Screening of crystals of four elements with respect to Debye temperature

For a set of 12 crystals of four elements, a candidate with a Debye temperature of 195 K, within 20 K, was sought. The calculations were performed with MACE and MACE-MPA-0, one candidate at a time. For each candidate, the mean nearest-neighbour distance obtained in earlier calculations is summarized in the table below.

\begin{tabular}{lrr}
\hline
candidate & structure & mean nearest-neighbour distance (Å) \\
\hline
BeHg2SeS2 & P3m1 & 2.3567 \\
Al3In3AsP5 & Pmm2 & 2.4457 \\
Cd2SiGeO6 & P2\_1/c & 1.9285 \\
MgCdSi2P4 & I-4 & 2.3466 \\
InBPN & P3m1 & 1.8257 \\
Y2Fe3CoB4 & C222 & 2.1819 \\
VMoSiC & P3m1 & 2.2268 \\
MgZn2CdTe4 & P-4m2 & 2.7375 \\
Al2In2AsP3 & Pm & 2.4510 \\
ZrNbPb2O6 & I4mm & 2.1059 \\
RbScSiO4 & P6\_3 & 1.8923 \\
Mg4SiGeO8 & P3m1 & 1.8238 \\
\hline
\end{tabular}

Among crystals of four elements, a larger mean nearest-neighbour distance has been found in earlier results to go mostly with a lower Debye temperature, and the selection was guided accordingly.

Initially, VMoSiC was calculated, and its Debye temperature was found to be 492 K. As the value was too high, MgZn2CdTe4 was taken next because of its larger mean nearest-neighbour distance of 2.7375 Å. A value of 183 K was obtained. This crystal matches the target of 195 K within the tolerance and was accordingly taken as the result of the search.